A value of the pressure is looked for at which the mean nearest-neighbour distance of Pt3Ge (C2/m) lies within 0.0009 Å of 2.4865 Å. The calculations are done in Quantum ESPRESSO 7.5 with PBEsol. Runs are restricted to a fixed set of settings, namely 0, 3, 6 and 12 GPa.

The search is started at 0 GPa, where 2.4919 Å is obtained. A value that is too high has been obtained. As pressure usually brings the atoms closer together, the next run is made at 6 GPa. This run yields 2.4825 Å. A straight line through the last two runs reaches the target at about 3.4 GPa. The nearest setting available is 3 GPa, where 2.4869 Å is obtained. The difference from the target, 2.4865 Å, is now within the tolerance, so the search can be ended.